There are 15 crystals that contain zirconium to choose from. The aim is a minimum direct gap of 0.493 eV, within 0.100 eV. Candidates are calculated one after the other with vdW-DF-C09 in SIESTA. We already have the mean nearest-neighbour distance of each candidate from earlier calculations. The values are as follows.

```
candidate            mean nearest-neighbour distance (Å)
ZrTi2Pb3O9 (Pmm2)                                   2.05
Ba2ZrPbO6 (P4/mmm)                                  2.28
SrZrSnPbO6 (P4/mmm)                                 2.22
Zr2GeO6 (C222)                                      1.84
Ba2ZrTiO6 (Amm2)                                    2.13
ZrHf2Se6 (C2/m)                                     2.67
ZrNCl (R-3m)                                        2.33
ZrHfSe4 (P-4m2)                                     2.66
ZrHfSe4 (P2/m)                                      2.67
SrZrO3 (Pnma)                                       2.18
ZrSeS (P3m1)                                        2.60
ZrO2 (P2_1/c)                                       2.09
ZrSi3O8 (C2/m)                                      1.82
Zr2SeS3 (P3m1)                                      2.58
ZrHfSO3 (Pmm2)                                      2.10
```

Earlier results for crystals that contain zirconium show a pattern. Those with a larger mean nearest-neighbour distance mostly have a smaller minimum direct gap. This guides our choice among them.

We start with ZrHfSO3. The calculation gives 1.385 eV.

The value lies above the target. So the next candidate should have a larger mean nearest-neighbour distance. We take Ba2ZrPbO6, whose mean nearest-neighbour distance is 2.28 Å. The result is 1.400 eV.

Ba2ZrPbO6 did not bring the value closer to the target. The rule of thumb fails in this case. So the mean nearest-neighbour distance does not settle everything. We go on with the search. Since the result is too high, the next candidate has a larger mean nearest-neighbour distance. It is Zr2SeS3, whose mean nearest-neighbour distance is 2.58 Å. The calculation gives 1.017 eV.

The value is too high. We therefore choose a crystal with a larger mean nearest-neighbour distance. That crystal is ZrHf2Se6, with 2.67 Å. It gives 0.486 eV.

This is within the tolerance of the target. This crystal is the one we were looking for.